Biaxial strain in the (010) plane required for a target volume per atom in Cd4B3SbO10 (Cm)

This entry documents a search for the biaxial strain in the (010) plane at which Cd4B3SbO10 (Cm) attains a volume per atom of 12.28 Å³ (tolerance 0.02 Å³), using PBE in GPAW. Results exist for the settings -3, -2, -1 and 0 % only. Intermediate settings were not computed.

Starting at −1 %, the value obtained is 12.57 Å³. As stretching a crystal usually gives it more volume, and the value obtained so far was too high, the search continued with −3 %. The result was 12.27 Å³.

The search therefore ends, having required two runs in total. For reference, interpolation between the runs gives about −2.93 % for exactly 12.28 Å³.